Which of 10 crystals that contain germanium has a transverse speed of sound of 2.4 km/s, within 0.1 km/s? To find out, the transverse speed of sound is calculated for one candidate at a time with PET-OMAD-S in UPET. Below, the candidates are listed together with their mean atomic mass, which is already known.

```
candidate,structure,mean atomic mass (u)
SiGeO4,I4_1md,27
Ta2W2Si5Ge3,Pm,91
Si5GeSn2,P1,56
GeSn2C,P-4m2,81
Si3Ge,R3m,39
HfTi3Si2Ge2,Pmm2,65
LiSiGe,R3m,36
Ge6Sn2TeSe7,Pm,85
Mg2GeSnP4,I-4,45
Sc2Ge,P6_3/mmc,54
```

Since earlier results for crystals that contain germanium show that a higher mean atomic mass mostly goes with a lower transverse speed of sound, the mean atomic mass of each candidate serves as a guide in choosing which one to try. The first candidate is GeSn2C, and its transverse speed of sound comes out as 2.2 km/s. The result falls short of the target. We therefore choose HfTi3Si2Ge2, with its lower mean atomic mass of 65 u, and the calculation gives 2.4 km/s. This is within the tolerance around the target of 2.4 km/s, so the crystal sought has been found.